The in-plane stress of Cs2AlGaS4 (C2) should come to 0.36 GPa, within 0.07 GPa. The question is which biaxial strain in the (001) plane achieves this. Runs with PBEsol in GPAW 26.7.0 are used to find out. The search is limited to -2.4, -1.2, +1.2 and +2.4 %. Runs cannot be made at any other setting.

First run: at +2.4 %, the value is 0.59 GPa. So far the result is too high. Since more stretching needs more tensile stress, the search moves to +1.2 %. That run gives 0.33 GPa. The result meets the target of 0.36 GPa within the tolerance. The search stops after two runs. Exactly 0.36 GPa would lie at about +1.34 %. This follows from interpolation between the runs.